At which biaxial strain in the (0001) plane does the mean nearest-neighbour distance of Si2Ge2SnC (P3m1) reach 2.1692 Å, within 0.0020 Å? Calculations with r2SCAN in VASP 6.6.1 answer this. Runs are possible only at -2, -1, 0, +1 and +2 %.

The first run is at 0 % and gives 2.1911 Å. So far the value is too high. It is known that stretching a crystal usually moves its atoms apart. This points to −2 % as the next setting. The result is 2.1700 Å. This matches the target of 2.1692 Å within the tolerance. The search stops here.